For HfN (rock salt), the share of Hf replaced by Zr is sought at which the transverse speed of sound equals 3.45 km/s to within 0.06 km/s. The runs use r2SCAN in VASP 6.6.1. Calculations can be done at 0, 25, 50, 75 and 100 % and at no other setting.

Starting at 25 %, the result is 3.69 km/s. The value is too high. Since a single run does not show the direction, a second one follows at 50 % and gives 3.94 km/s.

A linear estimate from the last two runs puts the target at about 1 %. The nearest available setting, 0 %, gives 3.48 km/s. The result lies close enough to 3.45 km/s, so the search stops after three runs.

All runs described in this section are collected in the following table in the order they were carried out.

| share replaced (%) | transverse speed of sound (km/s) |
|---|---|
| 25 | 3.69 |
| 50 | 3.94 |
| 0 | 3.48 |